Problem: among 8 crystals that contain titanium, find one with a band gap within 0.080 eV of 1.872 eV. Method: RPBE, in GPAW, calculating one candidate after another. These calculations start from structures that had already been relaxed with r2SCAN. The table below lists the candidates with their mean atomic mass, which is already known.

```
candidate   structure  mean atomic mass (u)
ZrHf2TiO8       P-42m                 52.01
HfTiTaNbN4       P2/m                 69.53
HfTiTa2N4        P2/m                 80.54
HfTiSe4        P2_1/m                 90.37
Ba2TiSnO6      P4/mmm                 53.72
SrCaTi2O6      P4/mmm                 31.94
HfTiNb2N4        P2/m                 58.52
HfTi2NbSi4       Pmmm                 59.93
```

Among crystals that contain titanium, a higher mean atomic mass mostly goes with a smaller band gap, according to earlier results. This helps us choose the next candidate.

For the first candidate, ZrHf2TiO8, we obtain a band gap of 3.446 eV. This is too high, so we turn to a crystal with a higher mean atomic mass: HfTiTaNbN4, with 69.53 u. It gives 0.000 eV. A straight line through the last two results puts the target at a mean atomic mass of about 60.01 u. Of the remaining crystals, HfTi2NbSi4 comes nearest (59.93 u), and it gives 0.000 eV. The result is below the target. The next candidate should have a lower mean atomic mass, so we take Ba2TiSnO6 (53.72 u) and obtain 1.923 eV. Since this crystal meets the target, the search is finished after four runs.